For CdHg3Te3S (Pmm2), the share of Hg replaced by Mg is varied until the lattice parameter a comes to 4.538 Å within 0.006 Å, with each run calculated by PBE in GPAW 26.7.0. The available settings are 0, 33.3, 66.7 and 100 %, and runs at settings in between are not possible.

A first run at 100 % comes out at 4.472 Å. Too low at the extreme setting means the remaining settings are all on one side. The next run uses 33.3 % and returns 4.567 Å. A straight line through the last two runs reaches the target at about 54 %. The nearest available setting is 66.7 %, which gives 4.541 Å. Being within the tolerance, this result concludes the search.

Below, the runs described in this report are given in the order in which they were performed.

```
share replaced (%),a (Å)
100,4.472
33.3,4.567
66.7,4.541
```